The biaxial strain in the (001) plane is varied until the calculated volume per atom of SiGeO4 (P2_1/c) comes within 0.01 Å³ of 9.14 Å³. All runs use rigid-ion Morse in LAMMPS. The setting can take only the values 0, +0.75, +1.5 and +2.25 %, and no others are available for calculation.

Starting at 0 %, the calculation gives 8.88 Å³. At this stage the result was too low. It is known that stretching a crystal usually gives it more volume. Accordingly, the search moved to +1.5 %, where the calculated value was 9.04 Å³.

A straight line through the last two runs reaches the target at about +2.44 %. The nearest available setting, +2.25 %, gives 9.13 Å³. As this is within the tolerance of the target value, no further runs were made. The search required three runs.